On finding a specified ionisation energy among films with (101) faces

Among 13 films with (101) faces, we seek a crystal whose ionisation energy equals 8.837 eV to within 0.200 eV. Candidates are calculated one after the other with r2SCAN, using the unnamed plane-wave code.

For each candidate, the table below gives the band gap obtained in previous calculations.

| candidate | crystal structure | film | band gap (eV) |
|---|---|---|---|
| Si2Sn(101) | I4_1/amd | 12.0 Å, H-capped | 0.76 |
| BaAlGeF(101) | P4/nmm | 3.9 Å | 1.03 |
| SiO2(101) | P4_12_12 | 8.2 Å | 6.18 |
| HfGeO4(101) | I4_1/a | 13.2 Å | 4.13 |
| SrAlGaS4(101) | P4/nbm | 9.2 Å | 3.01 |
| HfO2(101) | P4_2/nmc | 14.6 Å | 4.78 |
| GeO2(101) | P4_12_12 | 12.3 Å | 3.88 |
| Ba3Lu2O6(101) | I4/mmm | 12.6 Å | 3.07 |
| CaWO4(101) | I4_1/a | 4.7 Å | 5.56 |
| Mg4SiGe(101) | P4/mmm | 10.9 Å | 0.73 |
| CaMoO4(101) | I4_1/a | 9.5 Å | 4.10 |
| LaNbO4(101) | I4_1/a | 9.7 Å | 4.57 |
| Bi2TeO2(101) | I4/mmm | 7.6 Å | 1.16 |

In earlier results for films with (101) faces, the band gap and the ionisation energy mostly rise together, a larger band gap corresponding to a higher ionisation energy. This trend directs the search. The first calculation, for BaAlGeF(101), yields an ionisation energy of 3.397 eV. Being below the target, the result points to a crystal with a larger band gap. For SiO2(101), with 6.18 eV, the calculation gives 8.982 eV. This is the crystal that was looked for, and the search stops here.